Searching crystals that contain aluminium for a target estimated Vickers hardness

The aim is to find, among 11 crystals that contain aluminium, a crystal with an estimated Vickers hardness of 5.1 GPa, accepted within 0.1 GPa. Each candidate is calculated separately with PBE, using the unnamed code. The following table gives the volume per atom of the candidates, as obtained in earlier calculations.

```
candidate      structure  volume per atom (Å³)
AlInSbP               Cm                  28.0
AlIn3As2P2           R3m                  26.4
Al2GaIn3As3P3       P31m                  24.9
AlInSbP              R3m                  28.2
GaAlSb2            P-4m2                  30.1
Al2Ga2Sb3As           Pm                  28.3
AlGa2B3P6             Cm                  16.1
GaAlP2            Pmn2_1                  20.9
AlGa5Sb2As4           P1                  25.6
Al2SbAs            P-4m2                  26.7
AlGaIn2AsP3           Cm                  24.1
```

In earlier results for crystals that contain aluminium, the estimated Vickers hardness mostly falls as the volume per atom rises, so that a larger volume per atom goes with a lower estimated Vickers hardness. The candidates are chosen accordingly. Starting with AlGa5Sb2As4, the calculated estimated Vickers hardness is 5.3 GPa. Since the value is too high, a candidate with a larger volume per atom is chosen next. This is Al2SbAs, whose volume per atom is 26.7 Å³, and its result is 5.1 GPa. This time the calculation gives 5.1 GPa for Al2SbAs, which meets the target, so the search stops here.